I have 8 films with (100) faces to choose from and want one with an ionisation energy of 5.828 eV, within 0.060 eV. The ionisation energy is calculated with PBE0 in the unnamed plane-wave code, candidate by candidate. The geometries were fixed in advance by a relaxation with r2SCAN, and these calculations used them as they were. From earlier calculations I already know the band gap of each candidate:

<table>
<tr><th>candidate</th><th>crystal structure</th><th>film</th><th>band gap (eV)</th></tr>
<tr><td>SrBiClO2(100)</td><td>Cmcm</td><td>11.4 Å</td><td>3.6</td></tr>
<tr><td>Sr2GaSbO6(100)</td><td>I4/m</td><td>11.0 Å</td><td>3.3</td></tr>
<tr><td>Ga2In3As5(100)</td><td>Imm2</td><td>6.3 Å</td><td>1.6</td></tr>
<tr><td>MgCdHg3S5(100)</td><td>Imm2</td><td>8.3 Å</td><td>2.7</td></tr>
<tr><td>ZrSO(100)</td><td>P4/nmm</td><td>10.7 Å</td><td>3.1</td></tr>
<tr><td>FeAs2(100)</td><td>Pnnm</td><td>7.9 Å</td><td>0.4</td></tr>
<tr><td>In3AsP2(100)</td><td>Imm2</td><td>6.3 Å</td><td>1.9</td></tr>
<tr><td>GaAlN2(100)</td><td>P-4m2</td><td>11.0 Å</td><td>4.0</td></tr>
</table>

Among films with (100) faces, a larger band gap mostly goes with a higher ionisation energy, as earlier results show. This tells me which candidate to try.

For FeAs2(100), the first crystal I calculate, the result is 5.052 eV. The value falls short of the target, so I move to Ga2In3As5(100), whose band gap of 1.6 eV is larger. The calculation gives 5.684 eV. Fitting a straight line through the two latest results, I estimate a band gap of about 1.9 eV. No remaining crystal is closer than In3AsP2(100), with 1.9 eV, which gives 5.851 eV. This crystal meets the requirement, so no further candidates need to be checked.